Sought here is the biaxial strain in the (001) plane at which In2SeS (Pmn2_1) attains an effective electron mass of 0.335 mₑ, within 0.006 mₑ, as calculated with PBE in VASP 6.6.1. Runs are restricted to -1.6, -0.8, 0 and +0.8 %, and no intermediate settings can be computed.

The first run, at -1.6 %, gives 0.297 mₑ. Because the opening run already used the outermost setting and came out too low, the search could move in one direction only. The next run used 0 %, with the result 0.346 mₑ. The target lies between the results at -1.6 % and 0 %, so the next run is at -0.8 %, between them. It gives 0.318 mₑ. Although 0.335 mₑ lies between the results for -0.8 % and 0 %, two neighbouring settings, neither is within the tolerance, and the search stops without a match. The nearer is 0 %, giving 0.346 mₑ. Linear interpolation between them reaches the target at about -0.31 %.